How the pressure was adjusted to set the lattice parameter c of Al2SbP (R3m)

We searched for the pressure at which Al2SbP (R3m) had a lattice parameter c of 20.4484 Å, allowing a deviation of 0.0090 Å. All runs used MACE-MPA-0 in MACE. We restricted ourselves to 0, 0.5, 1 and 2 GPa, because no calculations could be carried out at any other setting.

As a starting point we chose 2 GPa. The result was 20.3612 Å. At this point the value was too low. We knew that pressure usually shortens the lattice parameters, so we chose 1 GPa as the next setting, on the side that this pointed to. It gave 20.4430 Å. That was close enough, and the search ended here.